Which of 14 crystals that contain hafnium has a maximum zone-centre phonon frequency without LO shift of 792.10 cm⁻¹, within 20.00 cm⁻¹? The maximum zone-centre phonon frequency without LO shift is calculated for one candidate at a time, with r2SCAN in VASP 6.6.1.

The table below lists the volume per atom of every candidate, taken from earlier calculations.

| candidate | structure | volume per atom (Å³) |
|---|---|---|
| HfV3C4 | Pm-3m | 9.89 |
| SrHfN2 | R-3m | 14.22 |
| Hf2N | rutile | 15.25 |
| MgHfN2 | I4_1/amd | 11.06 |
| HfNi2 | cubic Laves | 13.43 |
| HfNbCN | P4/mmm | 11.48 |
| HfSiC2 | R3m | 13.10 |
| ZrHfSi2 | P4/mmm | 19.37 |
| HfSiO4 | Cmmm | 10.07 |
| ZrHfO4 | R-3m | 10.81 |
| HfTa2 | cubic Laves | 19.83 |
| HfTaC | P3m1 | 14.89 |
| HfNiSi | half-Heusler | 15.78 |
| HfRuSi | Pnma | 15.71 |

The choice is guided by earlier results for crystals that contain hafnium, which show that those with a larger volume per atom mostly have a lower maximum zone-centre phonon frequency without LO shift.

1. The search opens with HfTa2. Its maximum zone-centre phonon frequency without LO shift is 228.77 cm⁻¹.
2. Too low. We move to a smaller volume per atom and take ZrHfO4, whose volume per atom is 10.81 Å³. The result is 600.15 cm⁻¹.
3. Since the value lies below the target, HfV3C4 follows, with its smaller volume per atom of 9.89 Å³. It yields 801.44 cm⁻¹.

With this value the target of 792.10 cm⁻¹ is met within the tolerance, and this crystal is taken as the one sought.